One candidate at a time, the electron affinity is calculated with vdW-DF-C09 in SIESTA until one of 8 films with (110) faces gives 1.807 eV within 0.100 eV. The crystal structures were relaxed beforehand with PBEsol.

Known band gap per candidate, taken from previous calculations:

```
candidate,crystal structure,film,band gap (eV)
RbInS2(110),I-42d,5.2 Å,2.849
ScAuSn(110),half-Heusler,4.5 Å,0.408
ZrHfO4(110),I4_1/a,5.4 Å,2.843
Rb3I2Br(110),P4/mmm,12.1 Å,3.559
Sc3In2N5(110),I4/mmm,9.1 Å,0.782
Ga2PN(110),–,"8 Å, N at the surface",0.149
GaP(110),zinc blende,13.5 Å,0.861
Ga2AsP(110),–,"8 Å, As at the surface",0.978
```

Guide for the search: in films with (110) faces, earlier results pair a larger band gap mostly with a smaller electron affinity.

Run 1: GaP(110). Result 4.322 eV. Since the value is above the target, Rb3I2Br(110) follows, with its larger band gap of 3.559 eV. It gives 1.206 eV. Straight-line estimate: band gap 3.039 eV. Next: RbInS2(110), at 2.849 eV. Result 1.849 eV. That matches the target within tolerance. The search ends with this crystal.